## Finding the strain along [001] under uniaxial stress that gives Ca3SbN (Pm-3m) a target band gap

For Ca3SbN (Pm-3m), we look for the strain along [001] under uniaxial stress that gives a band gap of 0.359 eV within 0.006 eV, using PW91 calculations in FLEUR. The structures come from a prior relaxation with PBEsol. We restrict the calculations to the settings 0, +1.2, +2.4 and +3.6 %, since the setup admits no others.

Starting at 0 %, we find 0.391 eV. With the first setting at the edge of the range and its value too high, the search has only one direction to go. It proceeds to +1.2 %, which gives 0.363 eV. That meets the tolerance, so no further run is needed.